Worked example: searching crystals with the Heusler structure for a target lattice parameter a

Here is a search problem. Which of these 12 crystals with the Heusler structure has a lattice parameter a of 5.88 Å to within 0.05 Å? We answer it with GPAW 26.7.0 at the PBE level, one candidate after another. The table below gives the mean atomic mass of each candidate, which is known beforehand.

```json
[
  {"candidate": "LiAl2Ni", "mean atomic mass (u)": 29.90},
  {"candidate": "Al2AgPd", "mean atomic mass (u)": 67.06},
  {"candidate": "NaGa2Cd", "mean atomic mass (u)": 68.71},
  {"candidate": "Ru2SiAs", "mean atomic mass (u)": 76.29},
  {"candidate": "Li2MnSn", "mean atomic mass (u)": 46.88},
  {"candidate": "BeCo2Si", "mean atomic mass (u)": 38.74},
  {"candidate": "MgCdAg2", "mean atomic mass (u)": 88.11},
  {"candidate": "MgInAg2", "mean atomic mass (u)": 88.72},
  {"candidate": "ZnIn2Ag", "mean atomic mass (u)": 100.72},
  {"candidate": "Cu2AuSn", "mean atomic mass (u)": 110.69},
  {"candidate": "Al2CoPt", "mean atomic mass (u)": 76.99},
  {"candidate": "KTl2Bi", "mean atomic mass (u)": 164.21}
]
```

Earlier results for crystals with the Heusler structure show that those with a higher mean atomic mass mostly have a larger lattice parameter a. We use this to guide the choice. Starting with Al2CoPt, we get 5.98 Å. Since the result exceeds the target, the next candidate has a lower mean atomic mass. This is NaGa2Cd (68.71 u), which gives 6.98 Å. Contrary to what we expected, NaGa2Cd is further from the target. Clearly, more than the mean atomic mass matters. Since the result exceeds the target, the next candidate has a lower mean atomic mass. This is LiAl2Ni (29.90 u), which gives 5.90 Å. So this crystal is the one we were looking for.